Memo: share of Cu replaced by Pt needed to reach a target bulk modulus for Cu (fcc)

Question: at which share of Cu replaced by Pt does the bulk modulus of Cu (fcc) reach 127.9 GPa, within 6.0 GPa? Calculations with MACE-MPA-0 in MACE are used to answer it. Only the following settings can be checked: 0, 25, 50, 75 and 100 %.

Run 1 was made at 100 % and gave 250.2 GPa. Run one was made at the end of the range and returned too high a value. That leaves settings on one side only. 50 % comes next and gives 171.4 GPa.

From the last two points, a linear estimate places the target at about 22 %. The run at 25 %, the closest setting, returns 153.7 GPa. Since the last step moved toward the target without reaching it, the next run is at 0 %. Result: 130.8 GPa. The result meets the target (127.9 GPa) within tolerance. Search complete.

Below is the complete list of runs, kept in the order they were performed.

| share replaced (%) | bulk modulus (GPa) |
|---|---|
| 100 | 250.2 |
| 50 | 171.4 |
| 25 | 153.7 |
| 0 | 130.8 |